# Pressure and the lattice parameter a of MgGeO3 (C2/c)

The task for MgGeO3 (C2/c) is to find the pressure that brings its lattice parameter a to 9.687 Å, within 0.010 Å, using rigid-ion Morse calculations in LAMMPS. Available settings for the runs: 0, 1.5, 3, 4.5 and 6 GPa, and no others.

First run at 1.5 GPa: 9.810 Å. With the value too high and the fact that pressure usually shortens the lattice parameters, 4.5 GPa is the next setting to run. It yields 9.692 Å. This meets the tolerance. Search finished.